Using SevenNet-0 in SevenNet, candidates from 11 crystals of space group R-3m are calculated one after another until one has an elastic constant C13 of 200 GPa, within 7 GPa. Known volume per atom of the candidates, from earlier calculations, is listed below.

| candidate | volume per atom (Å³) |
|---|---|
| NaAg4Sn2 | 22.031 |
| ZrPbN2 | 15.229 |
| Hf6AlC7 | 12.215 |
| Zr3Ge3N8 | 12.129 |
| Hf5CN4 | 11.854 |
| YGaN2 | 12.239 |
| BaReF6 | 15.492 |
| BaPbF6 | 16.672 |
| TaCo2Ni | 12.120 |
| Ca2TeO | 22.876 |
| CuAsTe2 | 23.443 |

Among crystals of space group R-3m, a larger volume per atom has mostly gone with a lower elastic constant C13 in earlier results, and the choice follows this. The search starts with BaReF6, which gives 37 GPa. Below the target. A smaller volume per atom is tried with TaCo2Ni (12.120 Å³), which gives 196 GPa. TaCo2Ni meets the target with 196 GPa, after two runs.